### Finding a target minimum direct gap among crystals that contain lead

Among 12 crystals that contain lead, which one has a minimum direct gap of 0.7 eV, within 0.1 eV? I find out with LDA calculations in GPAW, one crystal at a time. The crystal structures come from an earlier relaxation with HSE06. The mean atomic mass is known for all candidates. The table below shows it.

```
candidate            mean atomic mass (u)
Pb3TeSe2 (P2/m)                    151.19
Li8SnPbO8 (Amm2)                    28.30
PbS2 (Fd-3m)                        90.44
CdPb5S6 (C2/m)                     111.73
MgPbP2 (I-42d)                      73.36
Cu2GePbSe2S2 (C2)                   78.62
CsRbPb2Br6 (P4/mmm)                111.22
BaSrPb2O6 (Imm2)                    73.53
Au2SiPbS4 (I222)                    94.68
Ge3PbTe4 (R3m)                     116.94
Ca2PbO4 (I4/mmm)                    50.19
NbAlPb2O6 (Fm-3m)                   63.03
```

To pick candidates, I rely on what earlier results show for crystals that contain lead: those with a higher mean atomic mass mostly have a smaller minimum direct gap.

I start with Cu2GePbSe2S2. The calculation gives 1.2 eV. This is too high, so I take a crystal with a higher mean atomic mass next: Au2SiPbS4, whose mean atomic mass is 94.68 u. It gives 1.5 eV. The result for Au2SiPbS4 moved away from the target, against the rule of thumb, so mean atomic mass is not all that counts. I continue the search. Since the value is too high, I move to CdPb5S6, whose mean atomic mass is higher at 111.73 u. The result is 0.8 eV. With this result I have found the crystal I was looking for.